Finding the biaxial strain in the (001) plane that gives MgV3Cu3Pd (P4mm) the density we want

Our task is to find the biaxial strain in the (001) plane at which MgV3Cu3Pd (P4mm) has a density of 7.39 g/cm³, within 0.01 g/cm³. We shall do this by running PBEsol calculations in GPAW. We are limited to a fixed set of settings here, namely -2.4, -1.2, 0, +1.2 and +2.4 %, so no other values can be chosen.

A first run at −2.4 % returns 7.53 g/cm³.

So far the value is too high. Since stretching a crystal usually lowers its density, the next setting to try is 0 %, which gives 7.39 g/cm³.

This is near enough to 7.39 g/cm³, so we stop after two runs.